**Tuning the density of LaLuAl2O6 (I-42m) by pressure**

We look for the pressure that brings the density of LaLuAl2O6 (I-42m) to 7.501 g/cm³, to within 0.020 g/cm³, calculating with PBE in VASP. The settings available for the runs were 0, 3, 6 and 12 GPa, and no others.

The first run, at 3 GPa, gives 7.382 g/cm³. The value so far is too low. Since pressure raises the density, the next setting should lie on the side that corrects this, so we try 6 GPa, which gives 7.488 g/cm³. The result is within the tolerance, so the search is complete after two runs in total.